For MgO (rock salt), we searched for the biaxial strain in the (001) plane yielding a minimum direct gap of 4.64 eV within 0.02 eV, with each run calculated at the PBEsol level in VASP 6.6.1. Runs can be carried out only at 0, +1, +2 and +3 %, with no intermediate settings.

We began at +2 %, which yields 4.35 eV. This is too low, and since a single run does not show which direction to take, a second run was made at +3 %, giving 4.21 eV. A straight line through the last two runs reaches the target at about -0.1 %. The nearest available setting is 0 %, which gives 4.65 eV. The result lies close enough to 4.64 eV to fall within the tolerance, and no further runs are needed.